Which of 10 crystals of space group Pm-3m has an elastic constant C11 of 92.5 GPa, within 6.0 GPa? The elastic constant C11 is calculated with SevenNet-0 in SevenNet for one candidate at a time.

Earlier calculations give the following values of volume per atom for the candidates.

\begin{tabular}{lr}
\hline
candidate & volume per atom (Å³) \\
\hline
Ba3InO & 34.077 \\
Co3PbC & 11.895 \\
Ca3InO & 23.073 \\
ZnSn3Te4 & 30.476 \\
HfTa3C4 & 11.504 \\
Ca3GeN & 22.566 \\
Mg3GaN & 16.411 \\
Ca3GeP & 31.186 \\
Gd3ZnC & 23.996 \\
Sr3InO & 28.332 \\
\hline
\end{tabular}

Among crystals of space group Pm-3m, a larger volume per atom mostly goes with a lower elastic constant C11, according to earlier results. The search uses this.

1. The first candidate is HfTa3C4, with an elastic constant C11 of 614.5 GPa.
2. Above target. Ba3InO, whose volume per atom is larger at 34.077 Å³, gives 61.7 GPa.
3. By a linear estimate from the last two results, the target lies at about 32.819 Å³ in volume per atom. Next is Ca3GeP (31.186 Å³): 95.2 GPa.

This crystal satisfies the search for 92.5 GPa. Total: three runs.